**Which of the crystals that contain sulfur has the desired effective hole mass?**

Our goal is an effective hole mass of 0.229 mₑ, within 0.030 mₑ, and the candidates are 10 crystals that contain sulfur. Each is calculated separately with PBE+D3(BJ) using GPAW 26.7.0. Before these calculations, the crystal structures had been relaxed with a different method, namely PBE.

Each candidate's minimum direct gap is available from earlier calculations, and the table that follows sets these values side by side.

| candidate | minimum direct gap (eV) |
|---|---|
| Cd3HgS4 (P3m1) | 0.6 |
| BeS (zinc blende) | 5.7 |
| Cd6TeSe2S3 (P31m) | 0.5 |
| AlGaS3 (R-3) | 1.5 |
| Cu3TeS3Cl (R3m) | 0.9 |
| AlGaIn2S6 (R3) | 0.8 |
| Mg3HgS4 (P3m1) | 1.3 |
| Lu2ZnS4 (spinel) | 0.7 |
| NaS (P-62m) | 1.7 |
| Zn3HgS4 (P3m1) | 0.8 |

Earlier results for crystals that contain sulfur show that those with a larger minimum direct gap mostly have a larger effective hole mass as well. This trend guides the choice of which candidate to try next.

The search begins with Mg3HgS4, which yields 0.494 mₑ.

That result is too high, so a crystal with a smaller minimum direct gap comes next: Cd6TeSe2S3, whose minimum direct gap is 0.5 eV. It gives 0.210 mₑ.

This crystal is therefore the one the search was looking for.